The question is which of 11 crystals that contain boron has an entropy at 298 K of 15.2 J/(K·mol of atoms), within 0.6 J/(K·mol of atoms). Candidates were calculated one after another with PBEsol using Quantum ESPRESSO. The following table gives the known mean atomic mass of every candidate.

| candidate | structure | mean atomic mass (u) |
|---|---|---|
| Al3BN4 | P-43m | 18 |
| Sc3InB | Pm-3m | 52 |
| Ti3AlB | Pm-3m | 36 |
| HfB2 | P6/mmm | 67 |
| AlBP2 | P3m1 | 25 |
| YB2C2 | P4/mbm | 27 |
| ZrB2 | P6/mmm | 38 |
| ScHfB4 | Pmmm | 44 |
| HfAlB4 | Pmmm | 41 |
| AlB3N4 | Cm | 14 |
| TiB2 | P6/mmm | 23 |

The selection was guided by earlier results for crystals that contain boron, in which a higher mean atomic mass is mostly accompanied by a higher entropy at 298 K.

1. The calculation for Ti3AlB, taken first, gave 23.0 J/(K·mol of atoms).
2. As the value exceeded the target, Al3BN4, whose mean atomic mass is lower at 18 u, was calculated next and gave 8.9 J/(K·mol of atoms).
3. This result is too low, so a candidate with a higher mean atomic mass was taken next: YB2C2, with a mean atomic mass of 27 u. It gave 12.0 J/(K·mol of atoms).

The search was concluded without a match. On the basis of the results obtained and the rule by which the search was guided, the sought crystal would be expected to have a mean atomic mass between 27 u and 36 u, but none of the remaining untried candidates falls in that range. The closest value found was that of YB2C2, at 12.0 J/(K·mol of atoms).